# Setting the thickness of a film with (010) faces for a given electron affinity of MgZnCd2Te4 (Cm)

The question is at which thickness of a film with (010) faces the electron affinity of MgZnCd2Te4 (Cm) reaches 3.34 eV, within 0.02 eV. It is answered by PBE calculations in GPAW. Runs may be carried out at 4.6, 6.9, 9.2 and 11.5 Å, and at no other settings.

The first run is made at 11.5 Å, and 3.82 eV is obtained. Too high a value was returned by the first run, made at an extreme setting. This left settings on a single side, of which 6.9 Å was taken next. It gave 3.68 eV. The value moved toward the target without reaching it. Going further, to 4.6 Å, gives 3.34 eV. This result is accepted, as it falls within the tolerance of the target. The search required three runs.